We need the biaxial strain in the (001) plane that brings the volume per atom of Fe2CoNiB2 (Fmm2) to 8.31 Å³, within 0.01 Å³. Runs are made with LDA in Quantum ESPRESSO. The calculations cover 0, +0.75, +1.5 and +2.25 %. No other settings are available.

At 0 %, the first calculation gives 8.23 Å³.

Current result: too low. From physics, stretching a crystal usually gives it more volume. So the search moves to +0.75 %. Result: 8.30 Å³. The result is close enough to 8.31 Å³. The search ends here, after two runs.